I am looking for a crystal among 12 crystals of space group Pm whose volume per atom is 13.447 Å³, within 0.500 Å³. Each candidate is calculated in turn with MACE-MPA-0+D3(BJ) in MACE 0.3.16. The mean atomic mass of each candidate is already known and is listed below.

\begin{tabular}{lr}
\hline
candidate & mean atomic mass (u) \\
\hline
ZrHfTiPb3O9 & 72.2 \\
Na2Sb2TeSe3 & 81.8 \\
WMoSeS3 & 75.8 \\
WTeS & 114.5 \\
Cd2Bi2BrClO4 & 82.2 \\
Al2GaBAs4 & 54.3 \\
GaIn3AsP3 & 72.8 \\
K2NaTaNb2O9 & 40.8 \\
Al2Ga2InP5 & 46.3 \\
Zr2Si2GeSnN8 & 38.7 \\
Ba2SrTi3O9 & 43.3 \\
Cd5HgS6 & 79.6 \\
\hline
\end{tabular}

For crystals of space group Pm, those whose mean atomic mass is higher have mostly had a volume per atom that is larger as well, according to earlier results. That guides which candidate comes next.

Starting with Na2Sb2TeSe3, the volume per atom is 26.383 Å³.

Above target. The next choice is Zr2Si2GeSnN8, with a lower mean atomic mass of 38.7 u, giving 13.554 Å³.

With this, the crystal that meets the target of 13.447 Å³ is found, and the search ends.